## Selecting a candidate by volume per atom from crystals that contain yttrium

Using the unnamed code with PBEsol, 11 crystals that contain yttrium are screened one at a time for a volume per atom of 13.496 Å³, within 0.300 Å³.

For guidance, the table gives the already known mean atomic mass of every candidate.

| candidate | mean atomic mass (u) |
|---|---|
| KYCuO3 (Imm2) | 40 |
| YSc3O6 (Pmn2_1) | 32 |
| YScAl2O6 (Imm2) | 28 |
| Y2TaNbO8 (C2) | 48 |
| SmYO2F2 (R3m) | 52 |
| Y2AlFe2Sb (Amm2) | 73 |
| YNb3Mn3Ge6 (P6mm) | 74 |
| YHfC2 (R-3m) | 73 |
| YIn3 (Cu3Au type) | 108 |
| LaYGa2O6 (R32) | 46 |
| LuYO3 (R3c) | 62 |

Within crystals that contain yttrium, the mean atomic mass and the volume per atom have tended to rise together: those with a higher mean atomic mass mostly have a larger volume per atom. This informs the choice.

The first candidate is Y2TaNbO8, and its volume per atom comes out as 12.073 Å³. Since the result falls short, SmYO2F2 is chosen for its higher mean atomic mass of 52 u. Result: 13.391 Å³. That matches the target of 13.496 Å³, and the search ends after two runs.